## Ba3SrTa2O9 (P6_3/mmc): adjusting biaxial strain in the (10-10) plane to reach a required density

The task is to find the biaxial strain in the (10-10) plane at which Ba3SrTa2O9 (P6_3/mmc) has a density of 6.80 g/cm³, to within 0.01 g/cm³. Calculations with r2SCAN, run in VASP, are used for this. For this question, the available settings are -2.4, -1.6, -0.8 and 0 % only.

We begin at 0 %, which yields 6.67 g/cm³. The value so far is too low. Since stretching a crystal usually lowers its density, the next setting is -0.8 %, which gives 6.74 g/cm³.

A linear estimate gives about -1.49 %. The next run uses the nearest available setting, -1.6 %, and yields 6.80 g/cm³. The target is reached within the tolerance after three runs, and the search ends here.